# Strain along [0001] under uniaxial stress needed for a given transverse strain of AlCuAg (P3m1)

This search looks for the strain along [0001] under uniaxial stress at which AlCuAg (P3m1) has a transverse strain of 0.794 %, within 0.070 %. Each run uses PBEsol in VASP. Runs are available only at -2.4, -1.2, +1.2 and +2.4 %.

The first run, at −1.2 %, gives 0.371 %. So far the result is too low. Because a crystal that is stretched in one direction usually shrinks across it, the search moved to −2.4 %. That run gave 0.776 %. This value lies close enough to the target of 0.794 %. The search is complete.